## Screening crystals of space group R3 for a wanted value of density

The task is to pick from 11 crystals of space group R3 one whose density is 5.012 g/cm³, to within 0.090 g/cm³. I run r2SCAN calculations in VASP for one candidate after another. Known in advance is the mean atomic mass of each candidate, as follows.

```
candidate    mean atomic mass (u)
GaIn3O6                        51
Ni3RuSi4                       49
Zn5CdSe4S2                     68
Sc2TiSbO6                      36
Hg2Ge2N3Cl3                    69
Zr3Si3N8                       34
Sc3Al3WO12                     31
Ga2InN3                        49
Li2WSnO6                       41
Co4Se7S                        68
Mg3SeS2                        36
```

Among crystals of space group R3, a higher mean atomic mass has mostly gone with a higher density in earlier results, and this guides my choice. I start with Co4Se7S, whose density comes out as 7.137 g/cm³. Too high. I move to a lower mean atomic mass and choose Ni3RuSi4 (49 u), which gives 6.998 g/cm³. The value is too high, so the next candidate is Sc3Al3WO12, with a lower mean atomic mass of 31 u. It yields 4.938 g/cm³. That matches the target of 5.012 g/cm³ within the tolerance, so I stop here.